Which of 13 crystals of space group I4/mmm has a transverse speed of sound of 1.408 km/s, to within 0.100 km/s? Each candidate is calculated in turn with PET-OMat-S in UPET. The candidates and their mean nearest-neighbour distance, taken from earlier calculations, are shown below.

```json
[
  {"candidate": "ZrNb2CN2", "mean nearest-neighbour distance (Å)": 2.2102},
  {"candidate": "ThAl8Fe4", "mean nearest-neighbour distance (Å)": 2.6134},
  {"candidate": "Fe2NiPd5", "mean nearest-neighbour distance (Å)": 2.7035},
  {"candidate": "Cu4Ag3", "mean nearest-neighbour distance (Å)": 2.6104},
  {"candidate": "CrN", "mean nearest-neighbour distance (Å)": 2.0637},
  {"candidate": "FeCo2Ni2", "mean nearest-neighbour distance (Å)": 2.4665},
  {"candidate": "Li2PdH4", "mean nearest-neighbour distance (Å)": 1.8089},
  {"candidate": "Fe2Ni", "mean nearest-neighbour distance (Å)": 2.4761},
  {"candidate": "Nb7Ru", "mean nearest-neighbour distance (Å)": 2.8279},
  {"candidate": "Hf2Nb2PC2N", "mean nearest-neighbour distance (Å)": 2.2683},
  {"candidate": "Te5Se3", "mean nearest-neighbour distance (Å)": 3.0098},
  {"candidate": "CrCo2", "mean nearest-neighbour distance (Å)": 2.4635},
  {"candidate": "Cu3Ir", "mean nearest-neighbour distance (Å)": 2.6034}
]
```

Candidates are picked using a trend seen in earlier results for crystals of space group I4/mmm, where a larger mean nearest-neighbour distance mostly goes with a lower transverse speed of sound.

Starting with Cu3Ir, the result is 2.034 km/s. Too high, so Fe2NiPd5 is chosen next for its larger mean nearest-neighbour distance of 2.7035 Å. Its result is 2.625 km/s. The result for Fe2NiPd5 moved away from the target, against the rule of thumb, so the mean nearest-neighbour distance is not all that counts. As the result is too high, the search moves to a larger mean nearest-neighbour distance, choosing Te5Se3 (3.0098 Å). This gives 1.457 km/s. The search is complete after three runs, as this is the crystal sought.